The density of AlInPt (half-Heusler) as a function of biaxial strain in the (001) plane, with a search for a target value

At which biaxial strain in the (001) plane does the density of AlInPt (half-Heusler) reach 9.57 g/cm³, within 0.02 g/cm³? I answer this with PBEsol calculations in GPAW 26.7.0. Only the settings 0, +1.2, +2.4 and +3.6 % can be calculated here.

I start at 0 %, which gives 9.61 g/cm³.

Because stretching a crystal usually lowers its density and the current value is too high, the next setting to try is +1.2 %. It gives 9.52 g/cm³. I could not find a setting within the tolerance. 0 % and +1.2 % are adjacent settings whose results bracket 9.57 g/cm³, yet both miss it. 0 % comes closest, at 9.61 g/cm³. Interpolating linearly between them puts the target at about +0.5 %.